The task is to find the biaxial strain in the (0001) plane at which CuH (wurtzite) has an effective electron mass of 0.162 mₑ, to within 0.001 mₑ, using calculations with PBEsol in GPAW 26.7.0. The calculations in this exercise can only be run at the following settings: -1.2, 0, +1.2 and +2.4 %.

At 0 %, where we start, the calculation gives 0.441 mₑ. The value lies above the target. Since one run does not show the direction, we try +1.2 % next, which gives 0.162 mₑ. The result is within the accepted tolerance, so we can stop.